### Finding the share of I replaced by Te at which BaI2 (P-62m) reaches a target gap between filled and empty levels

The gap between filled and empty levels of BaI2 (P-62m) should come to 2.9 eV, within 0.1 eV. Calculations in GPAW with PBEsol show at which share of I replaced by Te this happens. Runs are possible only at 0, 5.56, 8.33 and 16.67 %.

We start at 8.33 % and get 0.4 eV. That is too low. One run does not show which way to go, so a second run follows at 5.56 %. It gives 0.5 eV. The change points the right way but falls short. We continue to 0 % and get 2.8 eV. The value falls within the tolerance. No further run is needed.